Among 12 crystals that contain arsenic, one is to be found whose minimum direct gap equals 0.656 eV within a tolerance of 0.040 eV. The candidates are calculated one after another, with r2SCAN+rVV10 in the unnamed plane-wave code.

Earlier calculations provide the volume per atom for every candidate, as given in the following table.

| candidate | structure | volume per atom (Å³) |
|---|---|---|
| Al4As3P | Amm2 | 22.125 |
| Al6AsN5 | R32 | 14.274 |
| In3As2P | P3m1 | 27.210 |
| BAs | Fmm2 | 18.951 |
| GaB2As2P | Amm2 | 19.988 |
| In4As3P | Amm2 | 27.435 |
| RbPb2AsBr2 | P-6m2 | 32.886 |
| Ga4As3P | Amm2 | 21.867 |
| As2Te2Se | R-3m | 26.634 |
| SbAs3Te3Se3 | Pm | 27.415 |
| As2S3 | C2/m | 21.789 |
| Ga3As2P | I-4m2 | 21.661 |

Among crystals that contain arsenic, a larger volume per atom has mostly been found to go with a smaller minimum direct gap. The choice of candidates is guided accordingly.

The search is begun with In4As3P, for which 0.323 eV is obtained. Since the result falls short of the target, the next candidate should have a smaller volume per atom. Al4As3P is chosen (22.125 Å³), and 1.714 eV is obtained. The linear estimate from the last two results is a volume per atom of about 26.164 Å³. Since As2Te2Se, at 26.634 Å³, is the closest candidate remaining, it is calculated next, giving 0.651 eV. Since the target of 0.656 eV is met within the tolerance, this crystal is taken as the answer.